**Finding the strain along [111] under uniaxial stress that gives TiN (rock salt) the basal-plane product of resistivity and mean free path we want**

The question here is simple: which strain along [111] under uniaxial stress gives TiN (rock salt) a basal-plane product of resistivity and mean free path of 6.056 ×10⁻¹⁶ Ω m², to within 0.009 ×10⁻¹⁶ Ω m²? We answer it step by step with RPBE calculations in VASP 6.6.1. You cannot pick any setting you like, though. A run can be carried out at -2, -1, +1 and +2 % only.

Our first calculation is at -2 %. The result is 6.231 ×10⁻¹⁶ Ω m². Our first run sat at one end of the range of settings, and the value it gave was too high. The only way forward is towards the other end, so we try -1 % next and obtain 6.148 ×10⁻¹⁶ Ω m². Using a linear estimate based on the last two runs, the target should lie at about +0.1 %. We try +1 %, the nearest available setting, which gives 6.115 ×10⁻¹⁶ Ω m². Since the last step did not go far enough, we carry on in the same direction to +2 % and obtain 6.059 ×10⁻¹⁶ Ω m². This is within the tolerance, so the search ends here.